# Targeting a specified mean nearest-neighbour distance in NaLiB2O4 (I-4) through control of strain along [110] under uniaxial stress

This search seeks the strain along [110] under uniaxial stress for which NaLiB2O4 (I-4) has a mean nearest-neighbour distance of 1.6532 Å, with a tolerance of 0.0004 Å. Each run is a PBE calculation performed in VASP 6.6.1. Within this study, a crystal can be evaluated at -3.6, -2.4, -1.2 and 0 % only.

The first run, at 0 %, gives 1.6563 Å.

So far the value is too high. It is known that stretching a crystal usually moves its atoms apart. The search therefore moves to −1.2 %, and the result is 1.6530 Å. With this result inside the tolerance, the search is complete after two runs.